### Finding the strain along [010] under uniaxial stress that gives Pt2TeSeS2 (C2/m) the wanted transverse strain

We looked for the strain along [010] under uniaxial stress at which the transverse strain of Pt2TeSeS2 (C2/m) comes to −0.25 %, give or take 0.05 %. All runs were done with rev-vdW-DF2 in VASP. We only have calculations at -1, -0.5, +0.5 and +1 %, so those are the settings to choose from.

Starting at +1 %, we get −0.48 %. The value so far is too low. Since a crystal that is stretched in one direction usually shrinks across it, the next setting to try is −0.5 %, which gives 0.24 %. A straight line through the last two runs reaches the target at about +0.52 %. The nearest available setting is +0.5 %, which gives −0.24 %. That is within the tolerance, so the search stops here.

The table below lists every run from the text above, from first to last.

```
strain (%),transverse strain (%)
1,-0.48
-0.5,0.24
0.5,-0.24
```